Here 16 films with (100) faces are screened for a minimum direct gap of 3.66 eV, with a tolerance of 0.10 eV, by calculating one candidate after the other with r2SCAN in VASP 6.6.1. The candidates and their mean nearest-neighbour distances, as obtained in earlier calculations, are as follows:

```
candidate,crystal structure,film,mean nearest-neighbour distance (Å)
GaIn4As5(100),I-4,14.2 Å,2.592
SnSiO4(100),P-42_1m,6.8 Å,1.740
ZnSiN2(100),Pna2_1,10.5 Å,1.760
Al2GaSb2As(100),Imm2,4.3 Å,2.479
Ga5As2P3(100),C2,8.7 Å,2.423
HfO2(100),C2/m,6.3 Å,1.962
MgZn3CdSe5(100),Imm2,4.1 Å,2.410
AlGa4As5(100),Imm2,4.0 Å,2.388
ZrSe2(100),Pca2_1,10.0 Å,2.591
CdAg2SiTe4(100),I-42m,9.4 Å,2.605
Cu2GeSe3(100),Imm2,4.0 Å,2.318
SiGeO4(100),Cmmm,12.1 Å,1.766
HfTiO4(100),I-4m2,3.9 Å,1.894
Ga3In2Sb5(100),Imm2,6.7 Å,2.690
GaAlN2(100),Pca2_1,8.2 Å,1.835
Al2BAsP2(100),I-4m2,7.3 Å,2.181
```

The choice of candidates is guided by earlier results for films with (100) faces, in which a larger mean nearest-neighbour distance has mostly gone together with a smaller minimum direct gap. The search begins with HfTiO4(100), for which the minimum direct gap is 4.43 eV. As the result lies above the target, the search continues with Al2BAsP2(100), where the mean nearest-neighbour distance is larger at 2.181 Å, and obtains 1.06 eV. Following a linear estimate based on the last two results, a mean nearest-neighbour distance near 1.960 Å should hit the target. Among the candidates left, HfO2(100) (1.962 Å) is nearest and gives 3.72 eV. This is the crystal we were looking for, so the search stops here.